The maximum zone-centre phonon frequency without LO shift of BP (wurtzite) as a function of strain along [11-20] under uniaxial stress

We look for the strain along [11-20] under uniaxial stress at which the maximum zone-centre phonon frequency without LO shift of BP (wurtzite) reaches 789.6 cm⁻¹, within 2.0 cm⁻¹, using PBE in VASP. Runs can only be done at -3, -1.5, 0, +1.5 and +3 %.

The first run, at 0 %, gives 796.3 cm⁻¹. The value is above the target. With only one point, the direction is unclear, so we try +3 % and get 786.0 cm⁻¹. Drawing a straight line through the last two points puts the target near +2.0 %. We run the closest available setting, +1.5 %, and get 790.6 cm⁻¹. Since this falls within the tolerance, no further run is needed.